Finding the biaxial strain in the (001) plane that gives Y2Mg3As4 (P-43m) the wanted volume per atom

Here's the question: at which biaxial strain in the (001) plane does the volume per atom of Y2Mg3As4 (P-43m) reach 29.067 Å³, to within 0.040 Å³? We answer it with PBE calculations in Quantum ESPRESSO. Before guessing, remember that the setting can only be -0.75, 0, +0.75 and +1.5 %, because those are the runs we are able to do.

The first run, at 0 %, gives 29.337 Å³.

Here is the reasoning. The value is too high, and stretching a crystal usually gives it more volume. Following that, we pick −0.75 % and get 29.091 Å³. Here the result is inside the tolerance, and the search is done after two runs.